Searching crystals that contain nickel for a target maximum zone-centre phonon frequency without LO shift

One at a time, 12 crystals that contain nickel are calculated with PET-OMat-S in UPET until one shows a maximum zone-centre phonon frequency without LO shift of 270 cm⁻¹, within 10 cm⁻¹. Values of the mean nearest-neighbour distance for all candidates are available from earlier calculations and appear below.

| candidate | structure | mean nearest-neighbour distance (Å) |
|---|---|---|
| CoNi2Ru | F-43m | 2.488 |
| Fe2NiPt | Pmm2 | 2.600 |
| NiPtRuSi6 | Imm2 | 2.392 |
| Hf2TiNiSi4 | Pm | 2.453 |
| Ti2VNiSi4 | Pm | 2.408 |
| NiRuGe | P6_3/mmc | 2.481 |
| NiBiO3 | P4mm | 2.031 |
| NiPd3Pt2Si3 | Pm | 2.418 |
| NiCu5Sn2 | Pm | 2.601 |
| FeNi3 | Cu3Au type | 2.497 |
| InNi2Sn | Heusler | 2.736 |
| NiAg2Pd | Pmmm | 2.735 |

For crystals that contain nickel, earlier results indicate that the maximum zone-centre phonon frequency without LO shift is mostly lower where the mean nearest-neighbour distance is larger. The search uses this as a guide.

First comes NiPd3Pt2Si3, with a maximum zone-centre phonon frequency without LO shift of 399 cm⁻¹. Next, because the value is too high, comes Fe2NiPt, whose mean nearest-neighbour distance of 2.600 Å is larger. Its result is 252 cm⁻¹. The value falls short, so the choice falls on a smaller mean nearest-neighbour distance: FeNi3 (2.497 Å) yields 278 cm⁻¹. The crystal thus meets the target within the tolerance, and the search ended.